One candidate at a time, the density of 11 crystals of two elements is calculated with PBEsol in the unnamed plane-wave code until one comes to 12.1 g/cm³, within 0.5 g/cm³.

The following table gives the known mean atomic mass of every candidate.

| candidate | structure | mean atomic mass (u) |
|---|---|---|
| ZrPt3 | P6_3/mmc | 169.12 |
| KI | NiAs type | 83.00 |
| TiAl | rock salt | 37.42 |
| Be3N2 | R3m | 11.01 |
| LaRe | CsCl type | 162.56 |
| ZrIr2 | cubic Laves | 158.55 |
| LaNb2 | cubic Laves | 108.24 |
| YAs | zinc blende | 81.91 |
| SiGe3 | Cm | 61.49 |
| Ag2S | Cmcm | 82.60 |
| K2Br | antifluorite | 52.70 |

Among crystals of two elements, a higher mean atomic mass mostly goes with a higher density, according to earlier results. The search uses this.

Run 1 is SiGe3. Its density is 4.6 g/cm³.

Since the value is below the target, a candidate with a higher mean atomic mass follows: LaNb2, at 108.24 u. Result: 8.1 g/cm³.

Joining the last two results by a straight line, the target corresponds to a mean atomic mass near 161.67 u. Next is LaRe, at 162.56 u, giving 12.4 g/cm³.

This is the crystal sought, and the search ends.